At which strain along [100] under uniaxial stress does the band gap of OsSbS (P2_1/c) reach 1.83 eV, within 0.01 eV? I answer this with HSE06@PBE calculations in GPAW. All calculations start from structures relaxed with another method, PBEsol. Runs are available at 0, +1.5, +3 and +4.5 % and at no other setting.

Starting at 0 %, I obtain 1.87 eV. Because the first setting was already the last one available in its direction, a value that is too high leaves me with one side to search. I pick +3 % and obtain 1.75 eV.

By a straight line through the two most recent points, the target lies at about +1.0 %. At +1.5 %, the closest setting I can use, I get 1.83 eV. That is close enough to 1.83 eV, and the search ends.